Searching crystals of three elements for a given band gap

Among 11 crystals of three elements, which one has a band gap of 0.84 eV, within 0.10 eV? I find out with r2SCAN calculations in Quantum ESPRESSO, one crystal at a time. All calculations start from structures relaxed with another method, PBE. Below is the mean atomic mass of all candidates, known before the search.

\begin{tabular}{lrr}
\hline
candidate & structure & mean atomic mass (u) \\
\hline
KNaAu4 & P6\_3mc & 142 \\
TiPdSi2 & Pmc2\_1 & 53 \\
KNbO3 & cubic perovskite & 36 \\
LiMnF3 & P6\_322 & 24 \\
ScCuS2 & P3m1 & 43 \\
TiPtSi & half-Heusler & 90 \\
ZrTiB4 & Immm & 30 \\
MgSiP2 & Pna2\_1 & 29 \\
MgZnF4 & Cmmm & 28 \\
LiNbO3 & P4/mbm & 30 \\
TiNbN2 & P-6m2 & 42 \\
\hline
\end{tabular}

To pick candidates, I rely on what earlier results show for crystals of three elements: those with a higher mean atomic mass mostly have a smaller band gap. My first calculation is for TiNbN2, which gives 0.00 eV. Too low. The next candidate should have a lower mean atomic mass, so I pick LiMnF3 (24 u), which gives 3.44 eV. From a linear estimate through the last two results, I expect the target near a mean atomic mass of 38 u. The closest remaining candidate is KNbO3, at 36 u. It yields 1.92 eV. After three runs, I have not found the crystal I am looking for. The results so far and the rule that guided the search put its mean atomic mass between 36 u and 42 u, but none of the candidates I have not yet tried falls in that range. The closest result was for TiNbN2, at 0.00 eV.